The question here is which pressure gives MgCdS2 (R-3m) a mean nearest-neighbour distance of 2.6563 Å, within 0.0090 Å, and we settled it with PBE calculations in CP2K 2026.2. Calculations are available only at 0, 4, 8 and 12 GPa, so the answer is limited to these settings.

We started at 0 GPa, which gives 2.6834 Å. The value so far is too high, and since pressure usually brings the atoms closer together, the next run moved to 8 GPa, which gave 2.6000 Å. From a straight line through the two latest points, the target should lie at about 2.6 GPa. The closest setting, 4 GPa, gives 2.6374 Å. No setting meets the tolerance. The target of 2.6563 Å lies between the results at the neighbouring settings 0 GPa and 4 GPa, but neither is close enough. The nearest is 4 GPa, with 2.6374 Å, and a straight line between the two results reaches the target at about 2.4 GPa.